Which of 11 crystals of space group R3 that contain sulfur had a band gap of 1.704 eV, within 0.070 eV? To find out, we calculated the band gap of one candidate at a time, using HSE06@PBE in GPAW. We did not relax the structures in this step. They had already been relaxed with PBEsol. The table below lists the mean atomic mass of each candidate, which was already known before the search.

```
candidate  mean atomic mass (u)
Ag6BiPS6                   77.1
Zn6TeSeS4                  60.6
Cd6TeSeS4                  84.1
Au6SbAsS6                 112.2
Ag6AsPS6                   67.5
ZnCd5S6                    68.3
Au6AsPS6                  105.7
ZnCdSi2S6                  42.6
MgZn5S6                    45.3
Zn3TeS2                    64.6
Mg6TeSeS4                  40.1
```

We used a trend seen in earlier results for crystals of space group R3 that contain sulfur: those with a higher mean atomic mass mostly had a smaller band gap. This guided which candidate we picked.

1. As the first candidate we took Au6AsPS6. The result was 2.142 eV.
2. This was too high, so next we chose a crystal with a higher mean atomic mass: Au6SbAsS6, whose mean atomic mass is 112.2 u. It gave 1.716 eV.

This was the crystal we had been looking for, so the search stopped here.